## Looking for a crystal with a chosen mean nearest-neighbour distance among crystals of three elements

My aim was to find a crystal among 15 crystals of three elements with a mean nearest-neighbour distance of 2.539 Å, allowing a deviation of 0.030 Å. Each candidate was calculated separately with PBEsol+D3(BJ) in SIESTA. The table below lists the mean atomic mass of each candidate, which was already known.

```json
[
  {"candidate": "Ga2InAs3", "structure": "Imm2", "mean atomic mass (u)": 79.84},
  {"candidate": "Zn5Te2S3", "structure": "I-4m2", "mean atomic mass (u)": 67.83},
  {"candidate": "HgAl2Se4", "structure": "I-4", "mean atomic mass (u)": 81.49},
  {"candidate": "AlGaS3", "structure": "R-3", "mean atomic mass (u)": 38.58},
  {"candidate": "SrMg3O4", "structure": "Pm-3m", "mean atomic mass (u)": 28.07},
  {"candidate": "MgCu2F12", "structure": "P-4m2", "mean atomic mass (u)": 25.29},
  {"candidate": "Cd2SeS", "structure": "P-6m2", "mean atomic mass (u)": 83.96},
  {"candidate": "GaCuTe2", "structure": "I-42d", "mean atomic mass (u)": 97.12},
  {"candidate": "Al2InN3", "structure": "I-4m2", "mean atomic mass (u)": 35.13},
  {"candidate": "LiGaO2", "structure": "P4/mmm", "mean atomic mass (u)": 27.17},
  {"candidate": "CdHg3S4", "structure": "R3m", "mean atomic mass (u)": 105.30},
  {"candidate": "GaBP2", "structure": "P-4m2", "mean atomic mass (u)": 35.62},
  {"candidate": "Ga2InP3", "structure": "Imm2", "mean atomic mass (u)": 57.86},
  {"candidate": "Na4Br3Cl", "structure": "Pm-3m", "mean atomic mass (u)": 45.89},
  {"candidate": "Ca4Bi2O", "structure": "I4/mmm", "mean atomic mass (u)": 84.90}
]
```

For crystals of three elements, earlier results suggest that the mean nearest-neighbour distance is mostly larger when the mean atomic mass is higher. I used this rule to pick candidates. I started with Zn5Te2S3, which gave 2.423 Å. Since the result was below the target, I moved to a higher mean atomic mass and tried HgAl2Se4 (81.49 u), which gave 2.433 Å. Because the result was too low, I looked for a higher mean atomic mass and chose GaCuTe2 at 97.12 u. I got 2.552 Å. This crystal matches the target of 2.539 Å within the tolerance, which ended my search.